Selecting from crystals of space group P6_3/mmc by maximum zone-centre phonon frequency without LO shift

The task is to find, among 10 crystals of space group P6_3/mmc, a crystal whose maximum zone-centre phonon frequency without LO shift is 172.91 cm⁻¹, within 20.00 cm⁻¹. Each candidate is calculated in turn with r2SCAN as implemented in VASP 6.6.1.

The following table gives the mean atomic mass, which is known for all candidates.

| candidate | mean atomic mass (u) |
|---|---|
| NbC | 52.46 |
| ZrBeSi | 42.77 |
| Rh | 102.91 |
| Pd | 106.42 |
| TaC | 96.48 |
| Sn | 118.71 |
| BaMnO3 | 48.05 |
| SrAuBi | 164.52 |
| ScN | 29.48 |
| ReP2 | 82.72 |

Earlier results for crystals of space group P6_3/mmc show a tendency for the maximum zone-centre phonon frequency without LO shift to be lower when the mean atomic mass is higher. This is used to guide the selection.

1. The first candidate is Rh, with a maximum zone-centre phonon frequency without LO shift of 244.79 cm⁻¹.
2. The result lies above the target. Moving to a higher mean atomic mass, we calculate Sn (mean atomic mass 118.71 u) and find 194.63 cm⁻¹.
3. Since the result is too high, the next candidate should have a higher mean atomic mass. We choose SrAuBi, with 164.52 u, and obtain 123.62 cm⁻¹.

For the wanted crystal, the guiding rule and the computed results point to a mean atomic mass in the range from 118.71 u to 164.52 u. None of the candidates not yet tried lies within that range, and so the search stops after the three runs. The nearest value we obtained was 194.63 cm⁻¹, for Sn.